### Finding the biaxial strain in the (001) plane that gives Fe2Ni3Pt3 (P4mm) a chosen volume per atom

For Fe2Ni3Pt3 (P4mm), we look for the biaxial strain in the (001) plane that gives a volume per atom of 13.199 Å³, to within 0.030 Å³. Each run is a PET-OMat-S calculation in UPET. We can carry out runs at -2, -1, 0, +1 and +2 % and at no other settings.

At 0 %, the starting point, the result is 13.034 Å³. So far the value is too low. Physics gives a clear hint here: stretching a crystal usually gives it more volume. Following that hint, we move to +1 % and obtain 13.132 Å³.

By a straight-line estimate from the two latest runs, we need about +1.7 %. The closest setting is +2 %, which gives 13.213 Å³. This is within the tolerance, and the search ends here after three runs.